Among 14 crystals of three elements, a crystal is sought whose mean nearest-neighbour distance equals 2.31 Å, within 0.04 Å. Each candidate is calculated in turn with PBEsol in VASP 6.6.1. Known values of the mean atomic mass for all candidates appear in the table below.

```json
[
  {"candidate": "CaLa3In4", "structure": "I4mm", "mean atomic mass (u)": 114.5},
  {"candidate": "Nb5C2N3", "structure": "R-3m", "mean atomic mass (u)": 53.1},
  {"candidate": "PbAs2O6", "structure": "P-31m", "mean atomic mass (u)": 50.3},
  {"candidate": "Ti2SiC", "structure": "Pmm2", "mean atomic mass (u)": 34.0},
  {"candidate": "TiAu4S4", "structure": "I-42m", "mean atomic mass (u)": 107.1},
  {"candidate": "CuSnO2", "structure": "Imma", "mean atomic mass (u)": 53.6},
  {"candidate": "LiAlH4", "structure": "P-43m", "mean atomic mass (u)": 6.3},
  {"candidate": "Ga3Sb2As5", "structure": "Imm2", "mean atomic mass (u)": 82.7},
  {"candidate": "Na2MgSe2", "structure": "P-4m2", "mean atomic mass (u)": 45.6},
  {"candidate": "Zr2HfO6", "structure": "I4/mmm", "mean atomic mass (u)": 50.8},
  {"candidate": "BaCa3O4", "structure": "C2/m", "mean atomic mass (u)": 40.2},
  {"candidate": "NbRuN2", "structure": "P-6", "mean atomic mass (u)": 55.5},
  {"candidate": "Nb2SiO", "structure": "Imm2", "mean atomic mass (u)": 57.5},
  {"candidate": "AgAu3Sn4", "structure": "Pmma", "mean atomic mass (u)": 146.7}
]
```

For crystals of three elements, earlier results indicate that the mean nearest-neighbour distance is mostly larger where the mean atomic mass is higher. This trend guides the choice. Calculation begins with LiAlH4, which gives 1.66 Å. Because the last result is too low, Nb2SiO is chosen next for its higher mean atomic mass, 57.5 u. It yields 2.33 Å. In total two runs were needed to find the crystal that was looked for.